This section describes a search for the thickness of a film with (010) faces that brings the density of states near the Fermi level of NiPtRu2 (C2/m) to 1.596 states/eV per atom, with a tolerance of 0.020 states/eV per atom. All runs use r2SCAN+rVV10 in the unnamed plane-wave code. These calculations were performed on structures that had already been relaxed at the PBE level. The available settings are limited to 4, 5.4, 6.7 and 8.1 Å, and no runs are possible at other values.

Starting at 5.4 Å, the first result is 1.739 states/eV per atom. This value is above the target. Since the direction of the required change cannot be inferred from a single run, a second run is made at 8.1 Å, which gives 1.591 states/eV per atom. The target is thereby met within the tolerance, so no further runs are made.